# Finding a wanted maximum gap near the Fermi level among germanium-doped crystals

Among 12 germanium-doped crystals, I searched for one with a maximum gap near the Fermi level of 0.7 eV, within 0.1 eV. The calculations used r2SCAN in the unnamed plane-wave code, one candidate per run.

The change in volume per atom of every candidate is already known from earlier calculations. I have listed them below.

| candidate | crystal structure | defect | change in volume (%) |
|---|---|---|---|
| Ga7InP8 | I-4m2 | Ge-doped, cell of 32 atoms | 0.79 |
| AlSb | zinc blende | Ge-doped, cell of 54 atoms | 0.30 |
| KInP2S7 | C2 | Ge-doped, cell of 33 atoms | 0.99 |
| ZnSiP2 | I-42d | Ge-doped, cell of 32 atoms | 0.63 |
| AlN | wurtzite | Ge-doped, cell of 48 atoms | 3.81 |
| B | R-3m | Ge-doped, cell of 48 atoms | 3.28 |
| AlGaInSb3 | Cm | Ge-doped, cell of 36 atoms | −1.22 |
| Sc2AlGaN4 | I-4 | Ge-doped, cell of 32 atoms | 0.31 |
| Al2O3 | C2/m | Ge-doped, cell of 60 atoms | 1.08 |
| AlCuS2 | I-42d | Ge-doped, cell of 32 atoms | 1.31 |
| SiO2 | C2/c | Ge-doped, cell of 24 atoms | 2.09 |
| Ga2AsP | Cm | Ge-doped, +2% biaxial strain in the (010) plane, cell of 32 atoms | 0.29 |

Among germanium-doped crystals, a larger change in volume per atom mostly goes with a larger maximum gap near the Fermi level. That is what earlier results show. It guided my choice here.

The first candidate is Ge-doped Ga7InP8. Its maximum gap near the Fermi level comes out as 1.4 eV. Too high, so I picked Ge-doped Ga2AsP, whose change in volume per atom is smaller at 0.29 %. Its result is 0.9 eV. That is too high. So the next candidate has a smaller change in volume per atom: Ge-doped AlGaInSb3, at −1.22 %. It gives 0.7 eV. That matches the target of 0.7 eV. The search ends with this crystal, after three runs.